We sought the biaxial strain in the (010) plane at which the volume per atom of ZrHfO4 (P2_1) reaches 11.615 Å³, within 0.040 Å³, using PBEsol calculations in Quantum ESPRESSO. Runs are available at -1.5, 0, +1.5 and +3 % and at no other settings.

We began at 0 %, which yields 11.113 Å³. Given that stretching a crystal usually gives it more volume, and that the value found so far is too low, the search continues at +1.5 %. The result there is 11.345 Å³. The last two values, joined by a straight line, point to about +3.2 %. Since +3 % is the closest available setting, it was used next and gives 11.594 Å³. This meets the target within the tolerance, and the search is therefore complete.